# Density of CaClF (P6_3/mmc) as a function of biaxial strain in the (11-20) plane

The aim is to find the biaxial strain in the (11-20) plane at which the density of CaClF (P6_3/mmc) reaches 2.886 g/cm³, within 0.006 g/cm³. This is determined by calculations with PBE+D3(BJ) in CP2K. Runs are restricted to the settings -1, 0, +1 and +2 %.

The search begins at 0 %, where the result is 2.873 g/cm³. At this stage the result was too low. It is known that stretching a crystal usually lowers its density. Accordingly, the search moved to −1 %, where the calculated value was 2.905 g/cm³. The search ended without a matching setting. The results for −1 % and 0 %, adjacent among the available settings, bracket the target of 2.886 g/cm³, yet both lie outside the tolerance. The nearest result, 2.873 g/cm³, belongs to 0 %, and a straight line between the two results reaches the target at approximately −0.4 %.